Among 11 films with (11-20) faces, a crystal with an ionisation energy of 6.9 eV (tolerance 0.1 eV) is sought. Each candidate is calculated separately with HSE06 in VASP. Atomic positions and cell parameters were taken from a preceding PBEsol relaxation. Earlier calculations give the following values of band gap for the candidates.

```
candidate	crystal structure	film	band gap (eV)
AlInP2(11-20)	P3m1	4.0 Å	2.830
GeSnTeSe(11-20)	R3m	8.3 Å	0.992
ScGaN2(11-20)	R3m	9.9 Å	2.733
ZnS(11-20)	wurtzite	7.6 Å	3.985
MgCdSeS(11-20)	R3m	8.3 Å	3.238
Al3AsP2(11-20)	P3m1	3.9 Å	2.886
HgTe(11-20)	wurtzite	6.9 Å	1.795
In3As2P(11-20)	P3m1	8.5 Å	1.682
Al3Sb2As(11-20)	P3m1	4.2 Å	2.231
CdHgSeS(11-20)	R3m	8.5 Å	1.908
ZnCd2Te3(11-20)	P3m1	9.0 Å	2.389
```

Selection rule, valid for films with (11-20) faces: a larger band gap mostly indicates a higher ionisation energy, according to earlier results.

The search begins with GeSnTeSe(11-20), which gives 4.9 eV. Below target. Selecting a larger band gap: MgCdSeS(11-20), band gap 3.238 eV, result 6.8 eV. This crystal is the one sought, and the search ends.